The aim here is to find the biaxial strain in the (100) plane that gives Si3GeO8 (C2) an in-plane stress of -0.849 GPa, within 0.080 GPa. All runs use LDA, in Quantum ESPRESSO. Runs are available only at -2, -1, +1 and +2 %.

At +1 %, the first run gives 0.403 GPa.

The next run uses -1 % and gives -0.403 GPa. This choice follows from the last result, which was too high, and from the fact that more stretching needs more tensile stress.

By a linear estimate from the last two runs, the target lies at about -2.1 %. The next run is at -2 %, the closest setting. It gives -0.840 GPa.

That is within the tolerance, so no further run is needed.